We look for the share of Nb replaced by Ta that brings the lattice parameter c of NbP (I4_1md) to 11.280 Å, within 0.001 Å, using PET-OMAD-S calculations in UPET 0.3.1. The accessible settings are limited to 0, 25, 50, 75 and 100 %.

A first run at 100 % yields 11.269 Å. An extreme setting was tried first, and its value is too low. The search therefore moves to the remaining side, starting with 50 %, which yields 11.274 Å.

Not far enough yet. At 25 %, further in the same direction, the result is 11.280 Å. The result is close enough to 11.280 Å, and the search is complete after three runs.